Which of 8 films that contain cadmium has an ionisation energy of 5.80 eV, to within 0.03 eV? Candidates are calculated one after another with PBEsol in GPAW 26.7.0.

Previous calculations give the following values of the band gap for the candidates.

\begin{tabular}{lrrr}
\hline
candidate & crystal structure & film & band gap (eV) \\
\hline
CdHg2Se3(11-20) & P3m1 & 4.3 Å & 1.360 \\
Cd5HgTe3Se3(010) & Cm & 20.0 Å & 0.552 \\
ZnCdHgTe3(100) & Imm2 & 6.7 Å & 1.193 \\
CdSe(10-10) & – & 11 Å, Se at the surface & 1.123 \\
MgZn2CdS4(11-20) & P3m1 & 3.9 Å & 2.893 \\
Zn2CdS3(110) & Cmc2\_1 & 11.7 Å & 2.110 \\
CdPbS2(10-10) & R-3m & 6.9 Å & 1.144 \\
Cd2SeS(100) & Pmn2\_1 & 8.4 Å & 1.505 \\
\hline
\end{tabular}

In earlier results for films that contain cadmium, those with a larger band gap have, for the most part, a higher ionisation energy. The selection of candidates takes this into account.

For the first candidate, ZnCdHgTe3(100), the calculation yields 5.06 eV. With the value too low, Zn2CdS3(110) is chosen next for its larger band gap of 2.110 eV. The calculation returns 6.04 eV. That is too high, so the next candidate has a smaller band gap: Cd2SeS(100), at 1.505 eV. It gives 5.84 eV. From the last two results, a linear estimate suggests a band gap of about 1.384 eV. The nearest candidate still available is CdHg2Se3(11-20), with a band gap of 1.360 eV. It returns 5.45 eV. After four runs, the search is closed without a result. The rule used to select candidates, taken together with the values already computed, places the required band gap between 1.360 eV and 1.505 eV. No untried candidate lies in this range. Of the crystals examined, Cd2SeS(100) came nearest, with 5.84 eV.